At which thickness of a film with (001) faces does the minimum direct gap of SrS (rock salt) reach 3.234 eV, within 0.007 eV? I ran HSEsol calculations in VASP to find out. These runs start from structures that LDA had already relaxed. The settings we could run are 8.9, 11.8, 14.8 and 17.7 Å. Nothing in between was computed.

First run at 17.7 Å: 3.212 eV. First run: an extreme setting, and the value is too low. There is nothing further out in that direction, so the search moves the other way. 11.8 Å gives 3.282 eV. With the target bracketed by 11.8 Å and 17.7 Å, 14.8 Å is the next setting to try, and it gives 3.238 eV. Close enough to the target of 3.234 eV. Done after three runs.